We searched for the pressure at which the lattice parameter c of Co2Ni2SiGe (P-6m2) equals 4.9164 Å to within 0.0040 Å. All runs used PET-OMat-S as implemented in UPET 0.3.1. The accessible settings are restricted to 0, 2, 4, 6 and 8 GPa.

We started at 0 GPa and obtained 4.9720 Å. So far the result is too high. It is known that pressure usually shortens the lattice parameters. The search therefore moves to 2 GPa. There the value is 4.9520 Å. A straight line through the last two runs reaches the target at about 5.6 GPa. The nearest available setting is 6 GPa, which gave 4.9140 Å. This lies within the tolerance of the target value. No further runs are needed.